One at a time, 8 crystals that contain oxygen are calculated with PBEsol in the unnamed plane-wave code until one reaches an elastic constant C11 of 263.9 GPa, within 4.0 GPa. The table lists the volume per atom for each candidate, taken from earlier calculations.

| candidate | volume per atom (Å³) |
|---|---|
| GaInO3 (R32) | 11.2 |
| RuSbO3 (R3c) | 11.3 |
| Sr2ZrPdO6 (Fm-3m) | 12.8 |
| LaAl2BiO6 (P-3m1) | 13.1 |
| Sc3ZnGaCdO8 (R3m) | 12.0 |
| Y2GaInO6 (P-6m2) | 13.2 |
| SrMnTeO6 (P312) | 13.4 |
| ScIn3O6 (R3) | 12.5 |

Earlier results for crystals that contain oxygen show that a larger volume per atom mostly goes with a lower elastic constant C11. This guides the choice.

The first candidate is GaInO3, with an elastic constant C11 of 324.3 GPa. Above the target. Next is Sc3ZnGaCdO8, whose volume per atom is larger at 12.0 Å³, giving 262.2 GPa. That matches the target of 263.9 GPa, so this is the crystal sought. The search ends after two runs.